Which of 14 crystals that contain palladium has a Debye temperature of 244 K, within 6 K? The Debye temperature is calculated for one candidate at a time with r2SCAN in VASP. From earlier calculations, the volume per atom of every candidate is already known, as listed below.

\begin{tabular}{lrr}
\hline
candidate & structure & volume per atom (Å³) \\
\hline
PdTe & NiAs type & 21.760 \\
PdO & P4\_2/mmc & 12.537 \\
PdSe2 & Pa-3 & 20.222 \\
Co3PdSi4 & R3 & 11.387 \\
PdSe & P4\_2/mmc & 21.874 \\
PdPt3Te5Se3 & R3 & 22.749 \\
Cs2PdF6 & Fm-3m & 20.149 \\
AuPd3 & Cmmm & 15.625 \\
SrPd2 & cubic Laves & 20.297 \\
YCdPd & half-Heusler & 24.297 \\
K2PdAs2 & Cmcm & 28.275 \\
PdPt3 & Cu3Au type & 15.199 \\
HgPd & P4/mmm & 17.687 \\
AlPd3 & Cu3Au type & 14.544 \\
\hline
\end{tabular}

Among crystals that contain palladium, a larger volume per atom has mostly gone with a lower Debye temperature in earlier results, and the search uses this as a guide. The search begins with Co3PdSi4, which gives 535 K. For YCdPd, chosen for its larger volume per atom of 24.297 Å³ after a result that was too high, the calculation gives 192 K. The last two results, joined by a straight line, point to a volume per atom of about 22.340 Å³. Taking PdPt3Te5Se3 (22.749 Å³), the closest remaining, gives 202 K. Next is AuPd3, with a volume per atom of 15.625 Å³, closest among the remaining candidates to the estimate of 16.247 Å³ from a straight line through the last two results. It gives 223 K. This is too low, so a crystal with a smaller volume per atom comes next: AlPd3, whose volume per atom is 14.544 Å³. It gives 330 K. Linear estimate from the last two results: a volume per atom of about 15.413 Å³. Nearest among those left is PdPt3 with 15.199 Å³. Its result is 243 K. This is the crystal that was looked for, and the search ends here.